We determine, with PBEsol calculations in VASP 6.6.1, the pressure that brings the maximum zone-centre phonon frequency without LO shift of MoB2 (P6/mmm) to 905.1 cm⁻¹ within 4.0 cm⁻¹. Calculations are available only at 0, 5, 10, 15 and 20 GPa.

The search begins at 0 GPa, with a result of 847.4 cm⁻¹.

The first run sat at the limit of the available settings and fell short of the target. The next run, with 10 GPa, gives 884.8 cm⁻¹.

Drawing a straight line through the last two results gives about 15.4 GPa for the target. We use 15 GPa, the nearest available setting, and obtain 902.9 cm⁻¹.

With this result inside the tolerance, the search is complete after three runs.